# Finding among crystals of space group Cc a crystal with a given Young's modulus

Among 10 crystals of space group Cc, the workflow searches for one with a Young's modulus of 175.04 GPa within 6.00 GPa. The Young's modulus is obtained from PBE calculations in the unnamed plane-wave code, one candidate at a time.

The table below lists the mean nearest-neighbour distance of each candidate, taken from earlier calculations.

```
candidate     mean nearest-neighbour distance (Å)
Ga2Te3                                      2.632
YAlGaN3                                     1.973
Ge2SnN4                                     1.885
ZrTiN2O                                     1.966
BaSrIn2O5                                   2.212
GaCuSeS                                     2.343
BaPI                                        2.874
ScBS2O                                      1.709
Cs3La3Si2Br4                                3.150
ScBSO2                                      1.616
```

Among crystals of space group Cc, a larger mean nearest-neighbour distance has mostly gone with a lower Young's modulus in earlier results. This trend guides the choice of candidates.

For the first candidate, ZrTiN2O, the calculation gives 222.73 GPa. The last result exceeds the target, so GaCuSeS is calculated next, with a larger mean nearest-neighbour distance of 2.343 Å. It gives 83.33 GPa. From the last two points, a straight line predicts a mean nearest-neighbour distance of roughly 2.095 Å. The nearest remaining crystal is BaSrIn2O5, with 2.212 Å. It yields 104.89 GPa. Since the value is too low, a candidate with a smaller mean nearest-neighbour distance is chosen next. This is YAlGaN3, whose mean nearest-neighbour distance is 1.973 Å, and its result is 174.03 GPa. With this result inside the tolerance, the crystal is identified, and the workflow stops after four runs.